### The mean nearest-neighbour distance of BaTiO3 (R3m) as a function of strain along [0001] under uniaxial stress

The question for BaTiO3 (R3m) is at which strain along [0001] under uniaxial stress its mean nearest-neighbour distance reaches 2.0673 Å, within 0.0007 Å. We answer it with SevenNet-0 calculations in SevenNet. It is worth keeping in mind that the runs are limited to a fixed set of settings, namely -3, -1.5, 0, +1.5 and +3 %.

A first calculation at +1.5 % yields 2.0568 Å. This value lies below the target. One run alone does not tell us in which direction to go, so we try −1.5 % next and obtain 2.0645 Å. The linear estimate from the last two runs is about −2.6 %. The nearest available setting is −3 %, and there the value is 2.0669 Å. The result therefore meets the target of 2.0673 Å within the tolerance, and we end the search.